Which of 11 crystals that contain yttrium has an effective electron mass within 0.05 mₑ of 1.75 mₑ? Candidates are calculated one by one with r2SCAN in Quantum ESPRESSO. All structures had previously been relaxed with PBE. The table lists the band gap of each candidate, taken from earlier calculations.

```json
[
  {"candidate": "LaYSc2O6 (P-3m1)", "band gap (eV)": 3.75},
  {"candidate": "LaYBr6 (P-6)", "band gap (eV)": 3.56},
  {"candidate": "LaYBr3Cl3 (P-6)", "band gap (eV)": 4.05},
  {"candidate": "LaYAl2O6 (R32)", "band gap (eV)": 5.28},
  {"candidate": "LaYCl6 (P-6)", "band gap (eV)": 4.75},
  {"candidate": "Y4ZrHfO10 (Amm2)", "band gap (eV)": 4.72},
  {"candidate": "LaYBr3Cl3 (P3)", "band gap (eV)": 4.05},
  {"candidate": "YAlO3 (P3m1)", "band gap (eV)": 3.24},
  {"candidate": "YScB2O6 (R-3)", "band gap (eV)": 5.18},
  {"candidate": "LaYCl6 (P-3)", "band gap (eV)": 4.71},
  {"candidate": "SrYTaZnO6 (F-43m)", "band gap (eV)": 3.11}
]
```

To steer the search, the trend from earlier results for crystals that contain yttrium is used. Where the band gap is larger, the effective electron mass is mostly larger as well.

Starting with LaYBr3Cl3 (P3), the result is 1.25 mₑ.

To bring the value up, LaYCl6 (P-6) is calculated next, with a larger band gap of 4.75 eV. It yields 1.30 mₑ.

The result is too low, so the next candidate has a larger band gap: LaYAl2O6, at 5.28 eV. It gives 1.78 mₑ.

The result matches the target of 1.75 mₑ within the tolerance, so this crystal is the one sought.